For Si (diamond), the energy above the undeformed crystal is to be brought to 7.7 meV/atom, within 0.9 meV/atom, by varying the biaxial strain in the plane normal to [111]. Calculations with r2SCAN in the unnamed plane-wave code supply the values. The accessible settings are limited to -2.5, -2.08, -1.67, -1.25, -0.83 and -0.42 %.

Run one is made at -1.25 % and gives 4.6 meV/atom.

The value so far is too low. Since the energy rises as the crystal is deformed further, the next setting is -1.67 %. It gives 8.3 meV/atom. This meets the tolerance. The search is complete.